Target: a density of 4.450 g/cm³ for SnS2 (CdI2 type), within 0.002 g/cm³. Parameter: biaxial strain in the (0001) plane. Method: PET-OMat-S+D3(BJ) in UPET. Permitted settings for the runs: -1, -0.5, 0, +0.5 and +1 %.

A first calculation at 0 % yields 4.476 g/cm³.
The last value is too high. Because stretching a crystal usually lowers its density, the search moves to +0.5 %. The result there is 4.456 g/cm³.
The target has not yet been reached in this direction, and +1 % is tried next. The result is 4.450 g/cm³.
The result is within the tolerance, so no further runs are needed. Total: three runs.